Finding a given maximum zone-centre phonon frequency without LO shift within crystals that contain arsenic

Target: a maximum zone-centre phonon frequency without LO shift of 473.2 cm⁻¹, within 20.0 cm⁻¹. Candidates: 15 crystals that contain arsenic. Method: HSE06 in the unnamed code, one candidate per run. Each candidate's mean atomic mass is known in advance and listed below.

```
candidate	mean atomic mass (u)
Fe3As (P6_3/mmc)	60.61
Fe3As (Cu3Au type)	60.61
Sr2NiCuAs2 (P-6m2)	74.55
Cd2Sn2AsP3 (C2)	78.76
Mo6As5P (P-62m)	81.77
Cd2Si2AsP3 (C2)	56.10
Ta6As5P (P-62m)	124.27
AlB3As3N (P3m1)	37.27
Be2GeSnAs4 (I-4)	63.63
Ga3AsN2 (Cmc2_1)	52.02
CaSiAs2 (I-42d)	54.50
Al2CuAsSe2 (I-4m2)	58.40
As2SeO2 (I4/mmm)	52.16
Ti3AsO2 (P-3m1)	41.75
ZnSnAs2 (I-42d)	83.48
```

Earlier results for crystals that contain arsenic show that a higher mean atomic mass mostly goes with a lower maximum zone-centre phonon frequency without LO shift. This guides the choice. The first run, on CaSiAs2, yields 423.1 cm⁻¹. Below the target. Next is Ga3AsN2, whose mean atomic mass is lower at 52.02 u, giving 617.6 cm⁻¹. This is too high, so the next candidate has a higher mean atomic mass: As2SeO2, at 52.16 u. It gives 463.8 cm⁻¹. The search ends here. This crystal meets the target of 473.2 cm⁻¹.